For Ti (P6/mmm), the density of states near the Fermi level depends on the thickness of a film with (10-10) faces. The search seeks a density of states near the Fermi level of 1.70 states/eV per atom, within 0.02 states/eV per atom. The calculations use Quantum ESPRESSO with LDA. Calculations are available only at 5.1, 9, 12.9 and 16.7 Å.

The first run is made at 9 Å. The result is 1.40 states/eV per atom. The result is too low. A second run at 16.7 Å shows the direction. It gives 1.24 states/eV per atom. The direction was wrong. A run at 5.1 Å follows on the other side. The result is 1.71 states/eV per atom. The value is within the tolerance of the target, so the search stopped.